This workflow looks for the strain along [0001] under uniaxial stress that brings the density of Co3Rh (P-6m2) to 9.691 g/cm³, allowing a deviation of 0.005 g/cm³, and answers the question with CHGNet 0.3.0 calculations in the chgnet package. Calculations are limited to a fixed set of settings, namely -1, -0.5, 0, +0.5 and +1 %.

A first calculation at 0 % yields 9.711 g/cm³. The value obtained so far is too high. Because stretching a crystal usually lowers its density, the search moves to +0.5 %, which gives 9.689 g/cm³.

The value is close enough to the target, and the workflow ends the search at this point. An interpolation between the calculated points places the exact value of 9.691 g/cm³ at about +0.455 %.